Our goal is a crystal with a density of 5.6 g/cm³, within 0.3 g/cm³, chosen from 11 crystals of space group Pmmn. The calculations use PET-MAD-S 1.6 in UPET 0.3.1, and we run them for one candidate at a time. Before we start, it helps to look at the known mean atomic mass of each candidate, listed below.

```json
[
  {"candidate": "ZrTiNb2Si4", "mean atomic mass (u)": 54.66},
  {"candidate": "TiW", "mean atomic mass (u)": 115.85},
  {"candidate": "ZrTiSi4", "mean atomic mass (u)": 41.91},
  {"candidate": "HfNbN2", "mean atomic mass (u)": 74.85},
  {"candidate": "TaNbN2", "mean atomic mass (u)": 75.47},
  {"candidate": "MgPbS2", "mean atomic mass (u)": 73.91},
  {"candidate": "ZrHfGe2", "mean atomic mass (u)": 103.74},
  {"candidate": "ZrHfN2", "mean atomic mass (u)": 74.43},
  {"candidate": "CdPbS2", "mean atomic mass (u)": 95.93},
  {"candidate": "Sc4AlInN6", "mean atomic mass (u)": 33.81},
  {"candidate": "Au3Pd", "mean atomic mass (u)": 174.33}
]
```

Let us use what is already known about crystals of space group Pmmn. For these crystals, earlier results show that a higher mean atomic mass mostly comes with a higher density, and this helps us decide which candidate to try.

The first candidate is Sc4AlInN6. Its density comes out as 5.1 g/cm³. Since the value is too low, a crystal with a higher mean atomic mass is chosen next. This is ZrTiNb2Si4, with 54.66 u, and it gives 5.7 g/cm³. We can stop here: this crystal meets the target of 5.6 g/cm³.